Among 11 crystals that contain antimony, the aim was to find one whose density is 7.72 g/cm³, give or take 0.30 g/cm³. Each candidate was calculated in turn with LDA, using VASP.

Here are the candidates with their mean atomic mass, which we already know:

<table>
<tr><th>candidate</th><th>structure</th><th>mean atomic mass (u)</th></tr>
<tr><td>TaSb</td><td>rock salt</td><td>151.35</td></tr>
<tr><td>PtSb</td><td>NiAs type</td><td>158.42</td></tr>
<tr><td>PtSb</td><td>rock salt</td><td>158.42</td></tr>
<tr><td>InAlSb2</td><td>P-4m2</td><td>96.33</td></tr>
<tr><td>InSb3</td><td>Fm-3m</td><td>120.03</td></tr>
<tr><td>BiSb</td><td>WC type</td><td>165.37</td></tr>
<tr><td>Hf2Sb</td><td>P4/mmm</td><td>159.58</td></tr>
<tr><td>AuSb3</td><td>P4/mmm</td><td>140.56</td></tr>
<tr><td>Cs2AgSbBr6</td><td>Fm-3m</td><td>97.49</td></tr>
<tr><td>InSb</td><td>zinc blende</td><td>118.29</td></tr>
<tr><td>BaMg2Sb2</td><td>P-3m1</td><td>85.89</td></tr>
</table>

I chose candidates with one trend in mind: in earlier results for crystals that contain antimony, those with a higher mean atomic mass tend to have a higher density.

First up was PtSb (NiAs type), at 13.00 g/cm³.

Since the result is above the target, I picked InSb, whose mean atomic mass is lower, at 118.29 u. It came out at 5.84 g/cm³.

A straight line through the last two results puts the target at a mean atomic mass of about 128.83 u. Of those left, InSb3 comes nearest with 120.03 u, and it gave 7.88 g/cm³.

This crystal fits the target, so no further candidates needed checking.